I looked for the pressure at which the maximum zone-centre phonon frequency without LO shift of GaN (wurtzite) reaches 838 cm⁻¹, within 3 cm⁻¹, by calculating it with Tersoff in LAMMPS. Only 0, 2.5, 5, 7.5 and 10 GPa can be used as settings.

The first run, at 0 GPa, gives 788 cm⁻¹. The value from the first run, taken at an end of the range, was too low. The settings left to try all lie on the same side of it. Of these, 5 GPa is next, with a result of 814 cm⁻¹.

A straight line through the last two runs reaches the target at about 9.6 GPa. The nearest available setting is 10 GPa, which gives 839 cm⁻¹. That is close enough to the target of 838 cm⁻¹, and no further runs were needed.